Finding the biaxial strain in the (100) plane at which K2GeSnCl6 (Pm) reaches a wanted volume per atom

This search targets a volume per atom of 29.08 Å³ (within 0.06 Å³) for K2GeSnCl6 (Pm), varying the biaxial strain in the (100) plane. All runs use PET-OMAD-S in UPET. Runs can be performed at -1.5, -0.75, 0, +0.75 and +1.5 %, but not at any intermediate setting.

We start at 0 %, which gives 29.39 Å³.

Because stretching a crystal usually gives it more volume, a value that is too high points toward -1.5 %. That run gives 28.83 Å³.

Fitting a straight line to the last two runs gives about -0.83 %. Running at -0.75 %, the nearest setting, yields 29.12 Å³.

That result meets the target of 29.08 Å³ within the tolerance, and we stop after three runs.